Which of 8 crystals of space group R32 had a minimum direct gap of 3.856 eV, within 0.100 eV? We calculated one candidate after another with LDA in FLEUR MaX-R8.1. All structures had first been relaxed with PBE.

The table gives the mean atomic mass of each candidate, known in advance.

<table>
<tr><th>candidate</th><th>mean atomic mass (u)</th></tr>
<tr><td>ScAlO3</td><td>23.99</td></tr>
<tr><td>ZnSnO3</td><td>46.42</td></tr>
<tr><td>AlGaO3</td><td>28.94</td></tr>
<tr><td>PbTiO3</td><td>60.61</td></tr>
<tr><td>ScGaO3</td><td>32.54</td></tr>
<tr><td>SnPbO3</td><td>74.78</td></tr>
<tr><td>BaHfAl2O6</td><td>46.58</td></tr>
<tr><td>ScInO3</td><td>41.55</td></tr>
</table>

We relied on a trend seen earlier for crystals of space group R32, where those with a higher mean atomic mass mostly had a smaller minimum direct gap. The minimum direct gap of SnPbO3, the first candidate, was 1.335 eV. This was too low, so the next candidate had a lower mean atomic mass: ZnSnO3, at 46.42 u. It gave 1.041 eV. Against the rule, the result for ZnSnO3 was further from the target. Factors other than the mean atomic mass played a part, and the search went on. Since the result was too low, we chose ScAlO3, with a lower mean atomic mass of 23.99 u. It gave 4.345 eV. Following a straight line through the last two points to a mean atomic mass of about 27.31 u, we chose AlGaO3 (28.94 u). The result was 3.798 eV. This crystal was the one sought, which ended the search.